Among 14 crystals of space group C2/m, we look for one with a formation energy of −1.93 eV/atom within 0.07 eV/atom, calculating the formation energy with vdW-DF-cx in SIESTA for one candidate at a time.

The mean atomic mass of each candidate is already known and appears in the following table.

| candidate | mean atomic mass (u) |
|---|---|
| Li3Al2GaO6 | 20 |
| Ta2SeS4 | 81 |
| NbPt2Se6 | 106 |
| GaInO3 | 47 |
| Li5In3O4 | 37 |
| Ta2Se3S2 | 95 |
| Hg2Pb3Te5 | 166 |
| ZrTa2C3 | 82 |
| HfW3N4 | 98 |
| Nb2PdS6 | 54 |
| HfSnS4 | 71 |
| GaIn2Sb2As | 103 |
| HgPSe3 | 94 |
| NbPt2S6 | 75 |

Earlier results establish a rule that holds for crystals of space group C2/m: the mean atomic mass and the formation energy mostly rise together. This rule steers the search. We calculate ZrTa2C3 first and obtain −0.88 eV/atom. To bring the result down, we take a crystal with a lower mean atomic mass, namely Li5In3O4 at 37 u. Its result is −1.24 eV/atom. Since the result is too high, the next candidate has a lower mean atomic mass. We choose Li3Al2GaO6 (20 u) and obtain −2.65 eV/atom. After three runs, the search ends without a match. The results so far and the rule that guides the search place the wanted crystal at a mean atomic mass between 20 u and 37 u, yet none of the untried candidates falls in this range. The closest result is that of Li5In3O4, at −1.24 eV/atom.